Which pressure gives CrB (I4_1/amd) a mean nearest-neighbour distance of 1.9418 Å, within 0.0010 Å? Runs with r2SCAN in VASP 6.6.1 settle it. Calculations can be done at 0, 5, 10 and 15 GPa and at no other setting.

The first run, at 15 GPa, gives 1.9333 Å.

The value so far is too low. Since pressure usually brings the atoms closer together, the next setting is 5 GPa. It gives 1.9500 Å.

The last two results, joined by a straight line, hit the target at about 9.9 GPa. A run at 10 GPa, the nearest setting, gives 1.9414 Å.

Close enough to the target. Search finished after three runs.